The question is at which pressure the volume per atom of Mg5ZnO6 (Cmmm) reaches 9.00 Å³, within 0.03 Å³. I answer it with PBEsol calculations in VASP. Only the following settings can be run: 0, 4, 8 and 12 GPa.

The first run, at 0 GPa, gives 9.40 Å³. The value so far is too high. Since pressure lowers the volume per atom, I moved to 8 GPa, which gave 9.00 Å³. The result is within tolerance of the target, so no further runs are needed. Total: two runs.